Target: Fermi velocity of Ti2SiGe (Pmmm) equal to 4.122 ×10⁵ m/s, within 0.010 ×10⁵ m/s. The pressure needed is found from PBEsol calculations in CP2K. No settings other than 0, 5, 10 and 20 GPa can be run.

Starting at 0 GPa, a value of 3.883 ×10⁵ m/s is found. With the first value too low and the first setting already at the edge of the range, all remaining candidates lie on one side. The run at 5 GPa followed, giving 4.095 ×10⁵ m/s. The value moved toward the target without reaching it. At 10 GPa, further along, 4.122 ×10⁵ m/s is obtained. This meets the target of 4.122 ×10⁵ m/s within the tolerance. No further runs were made.